Calculations with r2SCAN+D4 in the unnamed plane-wave code were used to establish at which biaxial strain in the (0001) plane the volume per atom of AlGa3O6 (R3) comes to 9.17 Å³, with a tolerance of 0.01 Å³. Only the settings -0.8, 0, +0.8 and +1.6 % can be used for the runs.

The first setting tested was 0 %, giving 9.27 Å³.

As the result is too high and stretching a crystal usually gives it more volume, the search was moved accordingly. With −0.8 %, 9.18 Å³ was obtained. This lies within the tolerance, and the search was completed.